For TiSi (Cmmm), the biaxial strain in the (010) plane was sought at which the mean nearest-neighbour distance equals 2.623 Å, within 0.004 Å. The answer was obtained from PBE calculations in CP2K. Runs can only be carried out at the following settings: -1.6, -0.8, 0, +0.8 and +1.6 %.

The first run, at 0 %, gave 2.641 Å. The run so far gave a value that is too high, and stretching a crystal usually moves its atoms apart. This points towards -0.8 %, which was run next and gave 2.620 Å. This lies within the tolerance, and the search was stopped after two runs. From interpolation between the runs, about -0.686 % would be needed for exactly 2.623 Å.